## A target minimum direct gap among crystals that contain sulfur

Among 16 crystals that contain sulfur, we looked for one with a minimum direct gap of 3.09 eV, allowing 0.10 eV, and evaluated the candidates one by one with r2SCAN in VASP. The geometries used here come from earlier relaxations with PBEsol.

For each candidate the mean atomic mass was known beforehand, as the table shows.

```
candidate,structure,mean atomic mass (u)
Pb6TeS5,P3m1,128
Cd2HgSeS2,P3m1,95
Be3Cd3SeS5,P3m1,50
Zn4HgS5,R3m,62
FeS2,Pa-3,40
Pb4SeS3,Pm-3m,125
InCuSeS,Cc,72
BaHg2Si2S7,Pc,68
CdHgSeS,P3m1,106
Na2S,antifluorite,26
MgPbSeS,R3m,86
NbTl3Se2S2,Fmm2,116
CdSO4,Cmcm,35
Zn2SeS,P3m1,60
SrCa4S5,R-3m,41
LiCuS2,Pnnm,34
```

For crystals that contain sulfur, earlier results show a smaller minimum direct gap mostly where the mean atomic mass is higher, so this trend guides the search.

The first candidate is Cd2HgSeS2, whose minimum direct gap comes out as 0.43 eV. Too low, so a lower mean atomic mass was needed next. Na2S, with a mean atomic mass of 26 u, yields 3.13 eV. With this the target of 3.09 eV is met within the tolerance, and this crystal is the answer.